We seek the biaxial strain in the (100) plane at which MnCo4Ni3 (P-4m2) has an in-plane stress of -3.31 GPa, to within 0.70 GPa, and determine it with PET-OMat-S calculations in UPET 0.3.1. We are restricted to the settings -3, -1.5, +1.5 and +3 %, since these are the only ones for which calculations can be run.

At +3 %, the starting point, the result is 5.16 GPa. The value so far is too high. Since more stretching needs more tensile stress, the next setting lies on the side that corrects this, and it is -1.5 %. It gives -3.76 GPa. That is within the tolerance, and the search stops here.